### Finding the biaxial strain in the (001) plane that gives MnAlInNi (P4/mmm) the wanted mean nearest-neighbour distance

Using PBE in VASP, I search for the biaxial strain in the (001) plane at which the mean nearest-neighbour distance of MnAlInNi (P4/mmm) equals 2.6234 Å, within 0.0007 Å. I can only run the calculation at the following settings: 0, +1, +2 and +3 %.

A run at +3 % comes first, and it yields 2.6372 Å.

My result is too high at this point. Since stretching a crystal usually moves its atoms apart, the next setting should be +1 %. It gives 2.6271 Å.

A linear estimate based on the last two runs gives about +0.3 %. Since 0 % is the nearest setting available, I run it and find 2.6238 Å.

This result lies within the tolerance of the target value, so no further run is needed.